The task is to identify, among 12 crystals that contain oxygen, a crystal whose minimum direct gap equals 5.276 eV within 0.200 eV. Calculations are performed with G0W0@PBE in VASP for one candidate at a time. Before these calculations, the crystal structures had been relaxed with r2SCAN. The candidates are listed below together with their mean atomic mass, which is known beforehand.

| candidate | structure | mean atomic mass (u) |
|---|---|---|
| AlInCu2O4 | P-3m1 | 41.61 |
| HfSiO4 | P-6m2 | 45.10 |
| MgZnCd2O4 | Pm | 47.31 |
| SiO2 | P6_222 | 20.03 |
| ZrSeO | half-Heusler | 62.06 |
| Sc2ZrPbO6 | R32 | 48.43 |
| Ti2GeSnO8 | P3 | 34.59 |
| LaYScAlO6 | R3 | 39.57 |
| KCdCO3F | P-6m2 | 32.93 |
| KNa2CuO2 | I4mm | 30.10 |
| ZrGeO4 | I-4m2 | 37.98 |
| TiSi2GeO8 | P-1 | 25.39 |

The choice of candidate follows a trend seen in earlier results for crystals that contain oxygen: where the mean atomic mass is higher, the minimum direct gap is mostly smaller. The search starts with SiO2, whose minimum direct gap is calculated to be 8.928 eV. This is too high, so the next candidate should have a higher mean atomic mass. We choose ZrGeO4, whose mean atomic mass is 37.98 u, and obtain 5.241 eV. This crystal thus meets the target within the tolerance, which concludes the search after two runs.